The aim is to find the biaxial strain in the (001) plane at which Ca3SnO (Pm-3m) has a volume per atom of 21.963 Å³, within 0.050 Å³. The runs were made with optB86b-vdW in VASP 6.6.1. Runs are possible at -1.5, -0.75, 0, +0.75 and +1.5 %, and not at any setting in between.

The result of the first run, at 0 %, is 22.057 Å³.

It is known that stretching a crystal usually gives it more volume. As the value obtained so far is too high, the search moves to -0.75 %, and the result there is 21.829 Å³.

Neither of the adjacent settings -0.75 % and 0 % gives a result within the tolerance, although the target of 21.963 Å³ lies between them. The nearer one is 0 %, with 22.057 Å³. If the result varied linearly between them, the target would be reached at about -0.31 %.